**A screen of crystals of space group P-62m by longitudinal speed of sound**

The target is a longitudinal speed of sound of 3.79 km/s, within 0.10 km/s. There are 14 crystals of space group P-62m to choose from. Candidates are calculated one by one, using PBEsol in VASP 6.6.1.

The volume per atom of every candidate is known from earlier calculations. Here they are.

```
candidate	volume per atom (Å³)
Mg6SeS5	17.9
SrP	27.5
BaNaP	27.8
TiTaSi	15.4
Zr3Al3Cu2Rh	16.5
SrSb	36.0
NaCaP	22.2
Rh5Mo	13.7
HfTiSi	16.7
SrAs	30.0
Mg2Ge	19.8
Zr3Al3Cu2Pt	16.6
Zr3Al3NiCu2	16.0
ZrTiSi	17.2
```

Earlier results for crystals of space group P-62m show a trend. Those with a larger volume per atom mostly have a lower longitudinal speed of sound. This guides the choice.

The search begins with TiTaSi. The longitudinal speed of sound is 5.91 km/s.

The value is too high. The next crystal, BaNaP, has a larger volume per atom: 27.8 Å³. It gives 4.22 km/s.

Use a straight line through the two latest results. It suggests a volume per atom of about 31.0 Å³. The nearest candidate left is SrAs, at 30.0 Å³. It gives 4.15 km/s.

This lies above the target. A larger volume per atom should help. SrSb is taken next, with a volume per atom of 36.0 Å³. The result is 3.59 km/s.

In all, four runs were made. None of them gave the wanted crystal. By the rule that guided the search, its volume per atom should be between 30.0 Å³ and 36.0 Å³. No untried candidate has a volume per atom in that range. The closest value, 3.59 km/s, was found for SrSb.